### The mean nearest-neighbour distance of Ga4Sb2AsP (Cm) as a function of biaxial strain in the (001) plane

To pin down the biaxial strain in the (001) plane at which Ga4Sb2AsP (Cm) had a mean nearest-neighbour distance of 2.475 Å, within 0.002 Å, a series of PBEsol runs was made in VASP. Only a fixed set of settings was available for the simulations: -1.6, -0.8, 0, +0.8 and +1.6 %.

The first run, at 0 %, gave 2.460 Å. With the current value too low, the search drew on a basic fact: stretching a crystal usually moves its atoms apart. Following it, the next run was made at +1.6 % and gave 2.475 Å. The search stopped at +1.6 %, where the value of 2.475 Å met the target. It had taken two runs.